In2SbP (R3m): finding the pressure that gives the wanted lattice parameter c

The task: find the pressure at which In2SbP (R3m) has a lattice parameter c of 21.109 Å, within 0.040 Å. We use PBEsol in CP2K for each run. Keep the available settings in mind. They are 0, 2, 4, 6 and 8 GPa, and nothing in between.

Our first setting is 0 GPa. It gives 21.741 Å. The last value was too high. Since pressure usually shortens the lattice parameters, the right move is toward 2 GPa. The result there is 21.493 Å.

Draw a straight line through the last two results. It hits the target near 5.1 GPa. We run at 6 GPa, the closest setting we have, and get 21.102 Å. At 6 GPa, the value is 21.102 Å. That meets the target of 21.109 Å. It took three runs.